**Nb3CrN4 (Imm2) and its mean nearest-neighbour distance: a scan of biaxial strain in the (010) plane**

At which biaxial strain in the (010) plane does the mean nearest-neighbour distance of Nb3CrN4 (Imm2) come to 2.1372 Å, within 0.0009 Å? Calculations with r2SCAN, run in the unnamed plane-wave code, are used to find out. Calculations are available only at -1.5, -1, -0.5 and 0 %.

Starting at 0 %, the result is 2.1549 Å. At this stage the result is too high. It is known that stretching a crystal usually moves its atoms apart, so the search moved to -1 %, which gave 2.1434 Å. On a linear estimate from the two latest runs, the target lies near -1.54 %. The nearest setting is -1.5 %, giving 2.1377 Å. The result is within the tolerance, and no further runs are needed.